The aim is to find the share of Si replaced by Ge at which TiSi (Cmmm) reaches a lattice parameter b of 4.2519 Å, to within 0.0070 Å. We use PET-OMat-S calculations, run in UPET 0.3.1. The workflow supports runs at 0, 6.25, 12.5 and 25 % and at no other settings.

The starting point is 12.5 %, with a result of 4.2826 Å. This is above the target, and one point is not enough to show which way to move. A second run at 6.25 % gives 4.2484 Å. That falls within the tolerance, which finishes the search after two runs. For reference, interpolation between the runs gives about 6.89 % for exactly 4.2519 Å.